Here we look for a crystal with a linear thermal expansion coefficient at 300 K of 10.3 ×10⁻⁶/K, within 0.3 ×10⁻⁶/K, among 11 crystals of the Cu3Au type. One candidate at a time is calculated with PET-OMAD-S using UPET.

Since the shear modulus of each candidate was calculated earlier, we can list it right away:

| candidate | shear modulus (GPa) |
|---|---|
| Ni3Pb | 60.78 |
| HfAl3 | 46.35 |
| ZrAl3 | 58.13 |
| PdIr3 | 164.37 |
| InPd3 | 42.72 |
| LuAl3 | 54.50 |
| Ni3Si | 108.60 |
| AgAu3 | 28.39 |
| AuPd3 | 39.98 |
| TiAl3 | 58.82 |
| Ag3Pd | 41.17 |

What do earlier results for crystals of the Cu3Au type tell us? Mostly, a higher shear modulus goes together with a smaller linear thermal expansion coefficient at 300 K, and we will let this guide the choice. As a first try, HfAl3 gives 14.3 ×10⁻⁶/K. The value lies above the target. A crystal with a higher shear modulus is therefore next: Ni3Pb, whose shear modulus is 60.78 GPa. It gives 12.3 ×10⁻⁶/K. Because the result is too high, we choose Ni3Si, whose shear modulus of 108.60 GPa is higher. Its result is 10.3 ×10⁻⁶/K. This is the crystal we were looking for, so the search is finished.